We want to find the strain along [100] under uniaxial stress at which FeSi2 (P4/mmm) attains a transverse strain of 0.257 %, to within 0.030 %. This is done with a series of calculations using LAK in VASP 6.6.1. For this question we are restricted to runs at -1.5, -0.75, +0.75 and +1.5 %.

Starting at +0.75 %, we obtain -0.131 %.

The result up to this point is too low. It is known that a crystal that is stretched in one direction usually shrinks across it, so the setting has to be shifted accordingly, and with -1.5 % the calculation gives 0.269 %.

This lies within the tolerance of the target, so the search ends here.

If we interpolate between the calculated points, the value of exactly 0.257 % corresponds to roughly -1.432 %.